Searching crystals that contain bromine for a chosen minimum direct gap

Among 8 crystals that contain bromine, we want one with a minimum direct gap of 4.48 eV, give or take 0.10 eV. The calculations use PBEsol+D3(BJ) in GPAW and treat one candidate per run. All structures were first relaxed with PBE and then used as they were. We already have the mean atomic mass for all candidates, as listed here.

```
candidate            structure  mean atomic mass (u)
Mg2Cd2P2BrCl                C2                 56.34
Ag2IBr                  P4/nmm                105.64
CsSnBr3       cubic perovskite                 98.27
Na4BrCl3                I4/mmm                 34.78
CsPbBr3       cubic perovskite                115.96
CsCaBr3       cubic perovskite                 82.54
Na2Ag2BrCl3               Pmm2                 56.00
K2CuBiBr6                Fm-3m                 83.01
```

Earlier results for crystals that contain bromine show that those with a higher mean atomic mass mostly have a smaller minimum direct gap. This guides which candidate to try next. The search begins with Mg2Cd2P2BrCl, whose minimum direct gap is 1.88 eV. The result is below the target. We move to a crystal with a lower mean atomic mass, Na4BrCl3 at 34.78 u, and obtain 4.52 eV. This is the crystal the search was looking for.